A crystal with a prescribed formation energy from among crystals that contain cadmium

Among 12 crystals that contain cadmium, I looked for one with a formation energy of -0.84 eV/atom within 0.06 eV/atom, calculating the formation energy with vdW-DF-C09 in SIESTA for one candidate at a time.

The following table gives the previously calculated mean nearest-neighbour distance for each candidate.

```
candidate  structure  mean nearest-neighbour distance (Å)
Y2Mg3Cd5        Amm2                                 2.82
CdCoO2          Pmmm                                 2.24
CsKCdSe2       P-4m2                                 3.01
CdNiO4          Amm2                                 1.95
Cd4HgTe5          Cm                                 2.80
Cd4HgSe5          Cm                                 2.63
CdSnO2          P4mm                                 2.23
CdSb2         Pna2_1                                 2.79
MgCdH4O4        C2/m                                 1.23
MgCdSe2          R3m                                 2.59
CdSn3Se4        C2/m                                 2.77
Cd3SbAs        Pm-3m                                 2.79
```

For crystals that contain cadmium, previous results indicate that the formation energy is mostly higher when the mean nearest-neighbour distance is larger. This guided my selection. I started the search with Y2Mg3Cd5, whose formation energy came out as -0.08 eV/atom. Since the result is above the target, the next candidate was CdSnO2, with a smaller mean nearest-neighbour distance of 2.23 Å. This gave -1.22 eV/atom. A straight line through the last two results puts the target at a mean nearest-neighbour distance of about 2.43 Å. Of the remaining candidates, MgCdSe2 comes closest, at 2.59 Å, and it gave -0.89 eV/atom. I find that MgCdSe2 satisfies the target with -0.89 eV/atom, reached after three runs in total.